Target mean nearest-neighbour distance in crystals that contain titanium: candidate search

Among 14 crystals that contain titanium, one with a mean nearest-neighbour distance of 2.61 Å ± 0.02 Å is sought. Each candidate is calculated in turn, using r2SCAN+rVV10 in VASP 6.6.1. Candidates and their known mean atomic mass:

```json
[
  {"candidate": "TiO2 (Pbcn)", "mean atomic mass (u)": 26.6},
  {"candidate": "TiAsCl (P3m1)", "mean atomic mass (u)": 52.7},
  {"candidate": "TiTaSe4 (P-3m1)", "mean atomic mass (u)": 90.8},
  {"candidate": "Ba2TiSnO6 (Fm-3m)", "mean atomic mass (u)": 53.7},
  {"candidate": "TiTeSe (P3m1)", "mean atomic mass (u)": 84.8},
  {"candidate": "TiNb3N4 (R-3m)", "mean atomic mass (u)": 47.8},
  {"candidate": "TiCu4Ag (F-43m)", "mean atomic mass (u)": 68.3},
  {"candidate": "Ti2Se2C (I4/mmm)", "mean atomic mass (u)": 53.1},
  {"candidate": "TiSnTe4 (P3m1)", "mean atomic mass (u)": 112.8},
  {"candidate": "BaSrTi2O6 (P4/mmm)", "mean atomic mass (u)": 41.7},
  {"candidate": "Ti2TeSe3 (P3m1)", "mean atomic mass (u)": 76.7},
  {"candidate": "TiSi (Cmmm)", "mean atomic mass (u)": 38.0},
  {"candidate": "Hf2TiNiSi4 (Pm)", "mean atomic mass (u)": 72.0},
  {"candidate": "TiBrO (Pmmn)", "mean atomic mass (u)": 47.9}
]
```

Guide for the choice: in earlier results on crystals that contain titanium, those with a higher mean atomic mass mostly had a larger mean nearest-neighbour distance.

First candidate: TiAsCl. Its mean nearest-neighbour distance is 2.51 Å. Below target. TiCu4Ag, whose mean atomic mass is higher at 68.3 u, gives 2.54 Å. A straight line through the last two results puts the target at a mean atomic mass of about 104.7 u. Nearest among those left: TiSnTe4 (112.8 u), giving 2.86 Å. Linear estimate: target at mean atomic mass ≈ 78.0 u. The closest remaining candidate, Ti2TeSe3 at 76.7 u, gives 2.61 Å. This crystal is the one sought. Search complete.